Search over biaxial strain in the (0001) plane for the minimum direct gap of GaInCu2O4 (P-3m1)

Goal: find the biaxial strain in the (0001) plane at which GaInCu2O4 (P-3m1) has a minimum direct gap of 1.114 eV, within 0.009 eV. We use r2SCAN+rVV10 calculations in VASP. The structures used here come from an earlier relaxation with PBE. Values are available at -2.4, -1.2, 0, +1.2 and +2.4 %. Other settings have no entries.

We start at 0 %. This gives 1.235 eV. This is too high. One run does not show which way to go, so a second run is made at +1.2 %. It gives 1.181 eV. By a straight line through the last two points, the target lies at about +2.7 %. Nearest setting: +2.4 %. Result: 1.118 eV. The result is within the tolerance, so no further run is needed.